This search goes through 13 crystals that contain nickel, calculating one maximum zone-centre phonon frequency without LO shift at a time with LDA in SIESTA, until one comes within 20 cm⁻¹ of 700 cm⁻¹.

We already have the mean atomic mass for all candidates, as listed below.

| candidate | structure | mean atomic mass (u) |
|---|---|---|
| Co2NiSn | P4/mmm | 74 |
| NbNiPt | Imm2 | 116 |
| NiCuPdSn | Pmmm | 87 |
| Mn2GaNiN | P4/mmm | 50 |
| Ni2RuGe6 | P-3m1 | 73 |
| Ni3Se2 | R32 | 67 |
| In2Ni | I4/mcm | 96 |
| FeNiPt2 | P2/m | 126 |
| NiO | P4_2/mmc | 37 |
| Mn2FeNi | P4/mmm | 56 |
| TiNiGe | half-Heusler | 60 |
| NiPd2Sn | P4/mmm | 98 |
| HfNiSi | half-Heusler | 88 |

We can narrow the search with a trend seen in earlier results for crystals that contain nickel: those with a higher mean atomic mass mostly have a lower maximum zone-centre phonon frequency without LO shift.

The search starts with Ni2RuGe6, which gives 232 cm⁻¹. That is too low. Moving to a lower mean atomic mass, we take Mn2GaNiN, whose mean atomic mass is 50 u. Its result is 698 cm⁻¹. With a result this close to 700 cm⁻¹, this crystal is the answer, found after two runs.